**Which share of Sn replaced by Si brings SnO2 (rutile) to the wanted density?**

We calculate the density of SnO2 (rutile) with LDA in Quantum ESPRESSO 7.5 at several values of the share of Sn replaced by Si, and stop when it reaches 6.0 g/cm³ within 0.1 g/cm³. At present the workflow accepts just the settings 0, 25, 50, 75 and 100 %.

We start at 75 % and get 5.3 g/cm³. Too low so far. To learn which way to go, we add a run at 100 %, which gives 4.3 g/cm³. A linear estimate from the last two runs puts the target near 57 %. We run the nearest available setting, 50 %, and get 6.0 g/cm³. The value is close enough to 6.0 g/cm³, so no further runs follow.